This search asks which biaxial strain in the (001) plane gives SiO2 (C222_1) a volume per atom of 16.051 Å³, within 0.060 Å³. The calculations are done with PBE in ABINIT 10.8.3. Runs can be done at -2, -1, 0, +1 and +2 %, but not at any setting in between or beyond.

We start at 0 % and get 15.716 Å³. So far the value is too low. Since stretching a crystal usually gives it more volume, the next setting to try is +2 %, which gives 16.367 Å³. A linear estimate from the last two runs points to about +1.0 %. We use +1 %, the nearest setting we can run, and obtain 16.033 Å³. This lies within the tolerance, and we stop here after three runs.